This study addressed the biaxial strain in the (100) plane required for a minimum direct gap of 2.313 eV in AlB3N4 (P-4m2), within 0.010 eV. The minimum direct gap was calculated with GFN1-xTB using tblite 0.8.0. Only the settings -2.25, -1.5, -0.75 and 0 % were available for the calculations.

The starting point was 0 %, with a result of 2.228 eV.

With the first result too low at an end of the available range, all remaining candidates lay on a single side. -1.5 % was tried next and gave 2.400 eV.

A linear estimate from the last two runs placed the target near -0.74 %. The run at -0.75 %, the closest available setting, yielded 2.316 eV.

The target of 2.313 eV was thus met within the tolerance, and no further runs were made.